Goal: a density of 2.871 g/cm³ for Al2SeS (P-6m2), within 0.009 g/cm³, by varying the biaxial strain in the (0001) plane. All runs use PBE+D3(BJ) in GPAW 26.7.0. Each run must use one of the following settings: 0, +1.5, +3 and +4.5 %.

A first run at 0 % yields 2.993 g/cm³. The current value is too high. Since stretching a crystal usually lowers its density, the next run uses +1.5 %, which gives 2.929 g/cm³. The linear estimate from the last two runs is about +2.9 %. The next run uses the nearest available setting, +3 %, and gives 2.870 g/cm³. That is close enough to 2.871 g/cm³, and no further runs are made.